## Finding the pressure that gives Ti5Si3Ge2 (P2/m) its wanted density

At which pressure does the density of Ti5Si3Ge2 (P2/m) reach 5.412 g/cm³, within 0.008 g/cm³? Calculations with PBEsol in Quantum ESPRESSO answer this. The available runs use 0, 1.5, 3 and 4.5 GPa, and nothing lies in between.

The search begins at 4.5 GPa, which gives 5.512 g/cm³. The current result is too high. Since pressure raises the density, the next run moves to 3 GPa, which gives 5.460 g/cm³. A linear estimate from the last two runs puts the target near 1.6 GPa. We run the nearest available setting, 1.5 GPa, and obtain 5.406 g/cm³. That is close enough to the target of 5.412 g/cm³, and the search ends here.